For MoS2 (P6_3/mmc), I searched for the biaxial strain in the (0001) plane that gives a minimum direct gap of 1.57 eV within 0.02 eV, using PBE+D3(BJ) in VASP 6.6.1. There are no runs outside 0, +1.2, +2.4 and +3.6 %, so intermediate settings cannot be checked.

The initial calculation at 0 % gives 1.71 eV.
Too high at the extreme setting means the remaining settings are all on one side. The next run uses +1.2 % and returns 1.58 eV.
That is close enough to 1.57 eV to be within the tolerance, so no further runs are needed.